The goal is to find, among 10 crystals of three elements, a crystal with a maximum zone-centre phonon frequency without LO shift of 362.67 cm⁻¹. A deviation of 9.00 cm⁻¹ is accepted. The maximum zone-centre phonon frequency without LO shift of each candidate is computed separately with PBEsol in GPAW 26.7.0. For each candidate, the bulk modulus is already available from earlier calculations. These values are collected in the following table.

```
candidate  structure  bulk modulus (GPa)
CuInS2         P-4m2                76.9
InAuSn2       P4/mmm                60.4
Li2AlPd        F-43m                74.1
HfSiTe        P4/nmm                57.5
Na6SeS2       I4/mmm                28.4
Al3Co2Ir      P4/mmm               210.4
GaIn2Sb3        Imm2                46.7
GaCuS2         I-42d                88.8
Ga2CS            R3m                97.4
Cs3AgGe4        Pmmn                17.7
```

The choice of candidates follows a trend seen in earlier results for crystals of three elements. In these, a higher bulk modulus usually comes with a higher maximum zone-centre phonon frequency without LO shift.

The search begins with Ga2CS, which gives a maximum zone-centre phonon frequency without LO shift of 638.33 cm⁻¹. The result exceeds the target. So we choose Cs3AgGe4, whose bulk modulus is lower at 17.7 GPa. Its result is 266.60 cm⁻¹. From a linear estimate through the last two points, the target lies at a bulk modulus of about 38.3 GPa. GaIn2Sb3, at 46.7 GPa, comes closest and returns 206.80 cm⁻¹. GaIn2Sb3 does not follow the rule of thumb. Its result lies further from the target, so other factors besides bulk modulus matter. To raise the value, a crystal with a higher bulk modulus is taken: CuInS2, at 76.9 GPa. Its result is 305.24 cm⁻¹. The target is estimated at a bulk modulus of about 94.5 GPa by a straight line through the last two points, and GaCuS2, with 88.8 GPa, is the closest remaining choice. It gives 364.42 cm⁻¹. The search stops at GaCuS2. Its value of 364.42 cm⁻¹ lies close enough to 362.67 cm⁻¹.